Here we search 9 films that contain oxygen for one with an electron affinity of 2.980 eV, with a tolerance of 0.100 eV. Each step is an HSE06@PBE calculation in GPAW for a single candidate. The geometry of each crystal comes from an earlier relaxation with PBEsol, a separate method.

The table below lists the band gap of each candidate, taken from earlier calculations.

| candidate | crystal structure | film | band gap (eV) |
|---|---|---|---|
| Li8Ag2O5(111) | – | 13 Å, Ag at the surface | 1.307 |
| Ta2O5(010) | Cmmm | 6.5 Å | 3.791 |
| Cd5S3O2(110) | – | 10 Å, O at the surface | 1.643 |
| NaYSO(11-20) | P3m1 | 6.4 Å | 3.719 |
| Si5Se2O8(10-10) | – | 7 Å, Se at the surface | 2.559 |
| MgPbO2(100) | P4/nmm | 6.0 Å | 2.614 |
| LaAgO2(11-20) | R-3m | 3.8 Å | 4.021 |
| Mg2Zn5Cd3O10(11-20) | – | 8 Å, Mg at the surface | 2.662 |
| LiGaO2(11-20) | R-3m | 8.7 Å | 4.290 |

Among films that contain oxygen, earlier results show that the electron affinity is mostly smaller when the band gap is larger. This guides our choice of candidate. Our first calculation is for Si5Se2O8(10-10), with a result of 4.276 eV. To bring the value down toward the target, we try Ta2O5(010), with a larger band gap of 3.791 eV. The result is 3.028 eV. This crystal matches the target closely enough, and the search is complete.